Calculations with PET-MAD-S 1.6 in UPET were used to find the biaxial strain in the (0001) plane at which the density of Ti3Co3SiGe2 (P-6) came to 6.76 g/cm³, to within 0.01 g/cm³. Runs were available for -1, 0, +1 and +2 %, and only for these.

A first run was made at 0 %. It gave 6.87 g/cm³. The result up to this point was too high, and stretching a crystal usually lowers its density. The search accordingly moved to +2 %, where the value was 6.75 g/cm³. The result lay within the tolerance of the target, so no further runs were made.